## Finding the biaxial strain in the (001) plane that gives Ca3WO6 (P2_1/c) a chosen minimum direct gap

Sought: the biaxial strain in the (001) plane at which Ca3WO6 (P2_1/c) has a minimum direct gap of 3.35 eV, within 0.01 eV. Calculations with PBE in CP2K. Of all settings, only -0.8, 0, +0.8 and +1.6 % can be used for runs.

Run 1 at 0 %: 3.38 eV. Too high, direction unknown from one run. Second run at +1.6 % gives 3.30 eV. A straight line through the last two runs reaches the target at about +0.60 %. The nearest available setting, +0.8 %, gives 3.35 eV. The search is complete after three runs, as this result lies within tolerance.

Below are all runs, in the order they were made.

| strain (%) | minimum direct gap (eV) |
|---|---|
| 0 | 3.38 |
| 1.6 | 3.30 |
| 0.8 | 3.35 |